At which share of In replaced by Al does the lattice parameter a of In2PN (Pmc2_1) reach 3.490 Å, within 0.008 Å? This is answered here by calculations with PBE in VASP. For reference, the available settings are 0, 25, 62.5, 87.5 and 100 %, and no others.

At 25 %, the first calculation yields 3.724 Å.

This is too high. One run does not show which way to go, so a second run is made at 0 %. It gives 3.881 Å.

A linear estimate from the last two runs puts the target near 62 %. The closest setting that can be used is 62.5 %, and it gives 3.544 Å.

The target is still ahead in the same direction. A run at 87.5 % gives 3.512 Å.

The last step went the right way but not far enough, so the next run is at 100 %, further on. It gives 3.493 Å.

The value is now close enough to 3.490 Å, and the search ends after five runs.